# Locating the biaxial strain in the (001) plane at which Nb2AsP (Imm2) attains a given volume per atom

At which biaxial strain in the (001) plane does the volume per atom of Nb2AsP (Imm2) come to 15.77 Å³, within 0.02 Å³? This was determined from LDA calculations performed in VASP. Runs are available at -2.25, -1.5, -0.75 and 0 % and at no other settings.

The search started at 0 %, where the value obtained was 16.12 Å³. The value obtained so far was too high. Since stretching a crystal usually gives it more volume, the next run used −1.5 %, which gave 15.88 Å³. The last two results, joined by a straight line, point to about −2.19 %. A calculation at the nearest available setting, −2.25 %, gave 15.78 Å³. With this value inside the tolerance, the search was concluded.